We have 10 films with (100) faces, and we want to find one with an ionisation energy of 2.313 eV, within 0.100 eV. The ionisation energy is calculated with PBEsol in VASP 6.6.1, one candidate at a time.

For each candidate, the band gap is already known from earlier calculations. The table that follows lists them.

```
candidate        crystal structure             film  band gap (eV)
Na2MgCl4(100)                 Pbam           17.2 Å          3.969
Si3GeSn2(100)                 Imm2  4.1 Å, H-capped          1.356
Ga2AsCl(100)                Pmn2_1            4.0 Å          1.157
KLaTi2O6(100)                I-42m           10.9 Å          2.401
AlGa4As5(100)                  I-4            9.0 Å          0.797
YSc2InN4(100)               I4/mmm           11.6 Å          0.895
NaLiAsPN4(100)                 I-4            4.9 Å          2.434
Zn5TeSeS3(100)                Imm2            5.9 Å          1.351
AlIn4As3P2(100)              I-4m2            8.4 Å          1.088
BaCu2S2(100)                I4/mmm            3.9 Å          0.418
```

Among films with (100) faces, a larger band gap mostly goes together with a higher ionisation energy, as earlier results show. This gives us a useful hint for choosing the next candidate.

1. We begin the search with Zn5TeSeS3(100). The result is 5.110 eV.
2. The result is above the target. Moving to a smaller band gap leads to BaCu2S2(100), whose band gap is 0.418 eV. The calculation gives 2.297 eV.

This matches the target of 2.313 eV, so this crystal is the one we were looking for. The search took two runs.